**Target transverse speed of sound: a search among crystals that contain antimony**

The question is which of 14 crystals that contain antimony has a transverse speed of sound of 2.363 km/s, within 0.050 km/s. We calculate the transverse speed of sound one candidate at a time with PET-OMat-S in UPET.

Here is the volume per atom of each candidate, taken from earlier calculations:

| candidate | structure | volume per atom (Å³) |
|---|---|---|
| Mg6SbAs2P | Fmm2 | 24.94 |
| ZnAlSbS | R3m | 25.43 |
| Li2TaSbO6 | R-3 | 10.80 |
| Ce2GaSb4As | I4mm | 25.01 |
| In4SbAs3 | Amm2 | 31.37 |
| TaNbSb2 | Cm | 21.55 |
| AlIn3SbAs3 | R3m | 29.70 |
| Al6Sb3AsP2 | Cm | 25.76 |
| Al4SbAs2P | Cmmm | 19.27 |
| Ga8Sb7P | P3m1 | 28.77 |
| GaIn3Sb2AsP | Pm | 30.47 |
| Al2GaSb2As | Pm | 27.87 |
| Si3Sb4 | P6_3/m | 32.97 |
| Ga4SbP3 | P6_3mc | 22.94 |

Within crystals that contain antimony, the transverse speed of sound is mostly lower when the volume per atom is larger, based on earlier results. We lean on that here. The first candidate is TaNbSb2, and its transverse speed of sound comes out at 2.481 km/s. Too high. Next is Ga4SbP3, whose volume per atom is larger at 22.94 Å³, and it gives 3.036 km/s. Ga4SbP3 moved us further from the target, contrary to the rule of thumb. So volume per atom alone does not decide it, and we continue. Since the value is too high, we try Ga8Sb7P, which has a larger volume per atom of 28.77 Å³. Result: 2.362 km/s. The search is done, since this crystal is the match. Total: three runs.